## Adjusting biaxial strain in the (100) plane to reach a target density in TaAl3 (I4/mmm)

This search looks for the biaxial strain in the (100) plane that brings the density of TaAl3 (I4/mmm) to 7.108 g/cm³ within 0.008 g/cm³. All runs use r2SCAN in VASP. For now, the runs are limited to the settings -1.5, -1, -0.5 and 0 %.

Starting at -1 %, the calculation gives 7.059 g/cm³. The value so far is too low. Because stretching a crystal usually lowers its density, the next run uses -1.5 %, which gives 7.110 g/cm³.

Here the result falls within the tolerance around the target 7.108 g/cm³, and the search ends. Exactly 7.108 g/cm³ would correspond to about -1.480 %, interpolated between the runs.